For CoSn (P6/mmm), at which share of Co replaced by Ir does the bulk modulus come to 146.7 GPa within 1.0 GPa? This is settled by PBEsol calculations in the unnamed code. For reference, the available settings are 0, 33.3, 66.7 and 100 %, and no others.

We begin at 66.7 %, which gives 165.2 GPa.

As the value is too high and a single run gives no direction, the next run is at 100 %. It comes out at 175.4 GPa.

The last two runs, joined by a straight line, point to roughly 6 %. Running at 0 %, the nearest available, gives 146.3 GPa.

This meets the target of 146.7 GPa to within the tolerance, and the search ends.